**A screen of crystals of three elements for a chosen Debye temperature**

We search 11 crystals of three elements for a Debye temperature of 300 K, within 20 K, and calculate the Debye temperature for one candidate at a time with PET-OMat-S in UPET 0.3.1.

The table below lists the mean nearest-neighbour distance for each candidate, taken from earlier calculations.

```
candidate         mean nearest-neighbour distance (Å)
Ta3NbSe8 (C2/m)                                 2.567
Hf3NbO8 (Amm2)                                  2.071
CsCd4P3 (P4/mmm)                                2.821
NbCr4C5 (R-3m)                                  2.064
ScTiB4 (Immm)                                   2.001
Mn2CoIr (C2/m)                                  2.481
Ge2SnN4 (R3m)                                   2.002
NiIrGe2 (Pmn2_1)                                2.439
Mn2Co2N (P4/mmm)                                2.019
SiSn6Pb5 (P1)                                   2.843
CoRuSi2 (P4mm)                                  2.341
```

To choose the next candidate, I rely on earlier results for crystals of three elements: those with a larger mean nearest-neighbour distance mostly have a lower Debye temperature.

1. For the first candidate, ScTiB4, we obtain 1158 K.
2. Because the result is too high, we move to a larger mean nearest-neighbour distance and choose SiSn6Pb5 (2.843 Å). Its result is 143 K.
3. To raise the result, we look for a crystal with a smaller mean nearest-neighbour distance. Ta3NbSe8, at 2.567 Å, gives 303 K.

This matches 300 K within the tolerance, so the search ends here after three runs.